At what biaxial strain in the (100) plane does WP2 (Cmc2_1) reach a volume per atom of 15.21 Å³, to within 0.04 Å³? I run r2SCAN calculations in the unnamed code to answer that. I can run the calculations at -2, -1, 0, +1 and +2 % and at no other settings.

At 0 %, the first run comes out at 14.79 Å³.

So far the value comes out too low. I choose +1 % next because stretching a crystal usually gives it more volume, and it gives 14.99 Å³.

The linear estimate from the last two runs puts the target at about +2.1 %. At +2 %, the closest setting I can use, the value is 15.21 Å³.

This meets the target 15.21 Å³ within the tolerance, so no further runs are needed.